## Finding the pressure that gives MgCd2S3 (P6_3mc) a chosen density

Calculations with SevenNet-l3i5 in SevenNet 0.13.0 are used to find the pressure at which the density of MgCd2S3 (P6_3mc) comes to 3.903 g/cm³, within 0.020 g/cm³. For this question the available settings are 0, 1.5, 3, 4.5 and 6 GPa. No other values can be computed.

Starting at 4.5 GPa, the calculation gives 4.081 g/cm³. It is known that pressure raises the density. As the value obtained so far is too high, the search moves to 3 GPa, and the result there is 3.994 g/cm³. Following a straight line through the last two runs, the target lies near 1.4 GPa. The next run uses 1.5 GPa, the nearest setting, and gives 3.899 g/cm³. Since this falls within the tolerance, the search is complete after three runs.